Mean nearest-neighbour distance of Ti6VC2N5 (R3m) as a function of biaxial strain in the (0001) plane

The aim was to find the biaxial strain in the (0001) plane for which the mean nearest-neighbour distance of Ti6VC2N5 (R3m) equals 2.107 Å within 0.001 Å. All runs used PBEsol in VASP. Calculations are available only at the following settings: 0, +0.5, +1 and +1.5 %.

We began at +1 %, which yields 2.102 Å. It is known that stretching a crystal usually moves its atoms apart. As the value so far was too low, the search moved to +1.5 %, where the result was 2.107 Å. This lies within the tolerance of the target value, and the search therefore stops here.